### Search among crystals that contain oxygen for a target Debye temperature

For 9 crystals that contain oxygen, the question is which one has a Debye temperature of 414.22 K within 5.00 K. Runs use MACE-MPA-0 with MACE, one crystal at a time. The candidates and their mean atomic masses, known in advance:

\begin{tabular}{lrr}
\hline
candidate & structure & mean atomic mass (u) \\
\hline
Mg2BiSb3O12 & Cmm2 & 45.27 \\
Na8TeSeO10 & P1 & 27.52 \\
BaSrRu2O6 & Fm-3m & 52.31 \\
MgZnGeO4 & I2\_12\_12\_1 & 32.33 \\
BaSrZrRuO6 & Cm & 51.32 \\
TiSiPb2O6 & Fm-3m & 58.63 \\
MgHf2O5 & Cmcm & 57.66 \\
Ba2LaRuO6 & R-3 & 61.06 \\
Gd3GaO6 & R3 & 63.75 \\
\hline
\end{tabular}

Earlier results for crystals that contain oxygen show that those with a higher mean atomic mass mostly have a lower Debye temperature. This trend guides the choice of candidates, and it applies only to crystals that contain oxygen.

1. A first calculation for Gd3GaO6 yields 345.42 K.
2. Below target, so a lower mean atomic mass is needed. BaSrZrRuO6, at 51.32 u, gives 430.38 K.
3. A linear estimate through the last two points gives a mean atomic mass of about 53.68 u, so BaSrRu2O6, at 52.31 u, is next. It yields 429.30 K.
4. The next candidate, MgHf2O5, has a higher mean atomic mass of 57.66 u and gives 416.39 K.

The value lies within the tolerance, so this crystal is the answer to the search.